To identify a crystal with a volume per atom of 9.51 Å³ (tolerance 0.30 Å³) among 15 crystals of space group I-4 that contain oxygen, PBEsol calculations were run in VASP 6.6.1 for one candidate at a time. The following table gives the mean atomic mass of each candidate, which was available beforehand.

| candidate | mean atomic mass (u) |
|---|---|
| WMoPb2O8 | 69 |
| BaSrTiSnO6 | 49 |
| SrZrHfPbO6 | 66 |
| TlAsO4 | 57 |
| ZrHfSi2O8 | 38 |
| SrCaHfSnO6 | 52 |
| BaCaTiSnO6 | 44 |
| BaTiSnPbO6 | 61 |
| AgAuRe2O8 | 67 |
| AgMo2BiO8 | 53 |
| HfSi2SnO8 | 40 |
| W2SiGeO8 | 50 |
| BiAsO4 | 58 |
| SiGeO4 | 27 |
| MgCd4O5 | 55 |

Candidates were selected using the trend found earlier for crystals of space group I-4 that contain oxygen: a higher mean atomic mass mostly came with a larger volume per atom.

The search began with AgMo2BiO8, which gave 13.11 Å³. Since the value exceeded the target, the next candidate had a lower mean atomic mass. This was HfSi2SnO8 (40 u), which gave 9.69 Å³. This crystal met the requirement, and the search ended after two runs.